Search among crystals of space group Pm-3m for a target volume per atom

The aim was to find which of 12 crystals of space group Pm-3m had a volume per atom of 33.47 Å³, within 0.80 Å³. The volume per atom was calculated with LDA in SIESTA for one candidate at a time. The following table gives the mean atomic mass of each candidate, which was known before the search began.

| candidate | mean atomic mass (u) |
|---|---|
| Sr3SbN | 80 |
| Zn4Te3Se | 90 |
| Ca3SnS | 54 |
| YRh3B | 82 |
| Sr4Te3Se | 102 |
| Ba3MgO4 | 63 |
| Sr3PbS4 | 75 |
| SrCa3O4 | 34 |
| Bi | 209 |
| Cd4S3O | 70 |
| Mg4Se3S | 46 |
| Ti3AlN4 | 28 |

The choice of candidates was guided by earlier results for crystals of space group Pm-3m, in which the volume per atom was mostly larger where the mean atomic mass was higher. Starting with Sr3SbN, the calculation gave 26.20 Å³. To raise the result, a candidate with a higher mean atomic mass was selected, namely Sr4Te3Se (102 u). It gave 33.32 Å³. This crystal matched the target of 33.47 Å³, and the search ended after two runs.